## Shear strain between [110] and [001] as a means of setting the mean nearest-neighbour distance of NbAl2Co (P4/mmm)

Calculations with PBEsol in VASP are used to locate the shear strain between [110] and [001] at which the mean nearest-neighbour distance of NbAl2Co (P4/mmm) reaches 2.687 Å to within 0.001 Å. Runs are limited to 0, +0.75, +1.5 and +2.25 %, and no intermediate settings are available.

Starting at 0 %, we obtain 2.709 Å. At the extreme setting used first, the value was too high. Settings on one side are therefore the only ones left, and +1.5 % was tried next. It gave 2.695 Å. A linear estimate from the last two results places the target near +2.36 %. We therefore run at +2.25 %, the closest available setting, and obtain 2.688 Å. The result is within the tolerance of the target value, so no further runs are needed.